Target: an electron affinity of 2.56 eV within 0.04 eV, among 8 films that contain calcium. Each candidate is calculated in turn with r2SCAN in the unnamed code. The crystal structures were relaxed beforehand with PBE.

Earlier calculations provide the band gap of every candidate, listed below.

```
candidate           crystal structure                     film  band gap (eV)
Ca2Zn3SnSb4(10-11)                  –  14 Å, Sn at the surface          0.658
Ca2Zn3CdSb4(10-11)                  –  14 Å, Cd at the surface          0.674
CaZn2Sb2(10-11)                 P-3m1                    3.5 Å          1.028
CaTiTeO2(11-20)                  P3m1                    3.7 Å          1.879
Ca2MgZn3Sb4(10-11)                  –  14 Å, Mg at the surface          0.778
CaLiAs(10-10)                   P-62m                   18.6 Å          1.226
BaCaGa4P4(11-20)                P-3m1                    3.9 Å          0.880
SrCaTi2O6(100)                  I-42m                    5.5 Å          3.553
```

The choice is guided by earlier results for films that contain calcium: where the band gap is larger, the electron affinity is mostly smaller. Starting with SrCaTi2O6(100) gives 2.30 eV. This is too low, so a crystal with a smaller band gap comes next: CaLiAs(10-10), with 1.226 eV. It gives 1.83 eV. The result for CaLiAs(10-10) goes the wrong way, showing that band gap is not all that counts. The search continues. To bring the value up, Ca2Zn3SnSb4(10-11) with a smaller band gap (0.658 eV) is calculated next: 3.24 eV. By a straight line through the last two results, the target lies at a band gap of about 0.932 eV. BaCaGa4P4(11-20) (0.880 eV) is nearest and yields 2.55 eV. With the result inside the tolerance of the target, this crystal is the one sought. The search took four runs.